Out of 12 crystals of space group Pmm2 that contain tin, which one has a mean nearest-neighbour distance of 2.60 Å, within 0.02 Å? We calculate mean nearest-neighbour distance one candidate at a time with PBEsol in VASP 6.6.1.

We start from the mean atomic mass of each candidate, which is already known:

```
candidate,mean atomic mass (u)
Nb3GeSnC3,63.26
Ag3Hg3Sn2,145.35
NiCu4PdSn2,82.09
Cu6SnPb,88.40
TaMoSnC,101.91
V2SiSnH2,41.78
ZrSi4Ge4SnC2,53.07
Ni4Si3Sn,54.72
BaZrSnPbO6,65.05
Cu5AgSn2,82.88
TiGeSnC,62.80
CuPd2Sn,98.77
```

So to pick the next candidate, we lean on what earlier results show for crystals of space group Pmm2 that contain tin: those with a higher mean atomic mass mostly have a larger mean nearest-neighbour distance. We begin with V2SiSnH2 and get a mean nearest-neighbour distance of 2.06 Å. Too low. Next is CuPd2Sn, whose mean atomic mass is higher at 98.77 u, and it gives 2.71 Å. From a straight line through the last two results, the target sits at about 89.13 u in mean atomic mass. Nearest of the remaining candidates is Cu6SnPb (88.40 u), which gives 2.58 Å. So this is the crystal we were looking for.